I go through 8 crystals that contain boron one by one, calculating the maximum zone-centre phonon frequency without LO shift with PBE+D3(BJ) in the unnamed code, until one is within 30.0 cm⁻¹ of 1223.4 cm⁻¹.

I collect the volume per atom of each candidate from earlier calculations in the table below.

```
candidate    structure  volume per atom (Å³)
AlB5P3N3          Amm2                 12.50
GaB3P2N2          Imm2                 14.23
BAs        zinc blende                 13.52
AlB3SbN3          Pmm2                 12.38
AlB5As6          P-6m2                 19.03
B4PN3            P-6m2                 10.61
Al2GaBN4         P-6m2                 12.02
B4PN3             Pmm2                 10.57
```

In earlier results for crystals that contain boron, volumes per atom and maximum zone-centre phonon frequencies without LO shift mostly move in opposite directions, a larger volume per atom with a lower maximum zone-centre phonon frequency without LO shift. That guides which candidate I try.

I begin with AlB3SbN3 and get 1447.2 cm⁻¹. That is above the target. I move to a larger volume per atom and take GaB3P2N2 (14.23 Å³), which gives 1207.9 cm⁻¹. It matches 1223.4 cm⁻¹ within the tolerance, so this is the crystal I wanted.